The question was which of 10 crystals that contain tin had a band gap of 1.33 eV, within 0.10 eV. We calculated the band gap one candidate at a time, with HSEsol in VASP. All the crystal structures had been relaxed beforehand with r2SCAN, and those were the structures the calculations used.

The table below gave the mean atomic mass of each candidate, known before the search started.

```
candidate           mean atomic mass (u)
Sn2TeS (P4/mmm)                       99
SiSn (zinc blende)                    73
SnO2 (C222_1)                         50
Ba2TiSnS6 (P4mm)                      63
Sn4TeSe2S (Pmmm)                      99
Sn2TeSe (P4/mmm)                     111
WSn2 (P6_222)                        140
PtSnSeS3 (Ima2)                       81
VSn3O8 (Immm)                         45
Ge3Sn (P-4m2)                         84
```

The choice was guided by earlier results for crystals that contain tin, where those with a higher mean atomic mass mostly had a smaller band gap.

1. We picked VSn3O8 to start with, and it came out at 2.96 eV.
2. That was too high, so the next crystal had a higher mean atomic mass. It was PtSnSeS3, with 81 u, and it gave 1.30 eV.

That matched the target of 1.33 eV, and the search ended after two runs.